Which of these 12 films with (11-20) faces has a maximum atomic spin moment of 1.6 μB, within 0.1 μB? We'll check them one by one, using PBEsol in Quantum ESPRESSO 7.5. First, the mean nearest-neighbour distance of each candidate. These come from earlier calculations.

| candidate | crystal structure | film | mean nearest-neighbour distance (Å) |
|---|---|---|---|
| Co2Cu3Ru(11-20) | – | 7 Å, Ru at the surface | 2.411 |
| MnBi(11-20) | NiAs type | 8.4 Å | 2.784 |
| FeTe(11-20) | NiAs type | 4.0 Å | 2.575 |
| CoCuPt(11-20) | P3m1 | 4.0 Å | 2.416 |
| FePd(11-20) | R-3m | 5.3 Å | 2.486 |
| AlCo2Cu3(11-20) | – | 7 Å, Al at the surface | 2.412 |
| CoNiCu(11-20) | P3m1 | 6.2 Å | 2.370 |
| Co3Si2(11-20) | P-6m2 | 5.6 Å | 2.279 |
| MnNiTe2(11-20) | R-3m | 5.7 Å | 2.585 |
| CoPdO2(11-20) | R-3m | 4.2 Å | 1.858 |
| Sc2V(11-20) | P-6m2 | 11.7 Å | 2.768 |
| Al3Co(11-20) | R-3m | 5.6 Å | 2.454 |

For films with (11-20) faces, a larger mean nearest-neighbour distance mostly goes with a larger maximum atomic spin moment. That is what earlier results show. So it guides our choice.

For MnNiTe2(11-20), the maximum atomic spin moment is 4.0 μB. That's our starting point.

The value is too high, so we move to a smaller mean nearest-neighbour distance. We take CoPdO2(11-20) (1.858 Å) and get 1.5 μB.

That is within the tolerance of the target. So we have found it, after two runs.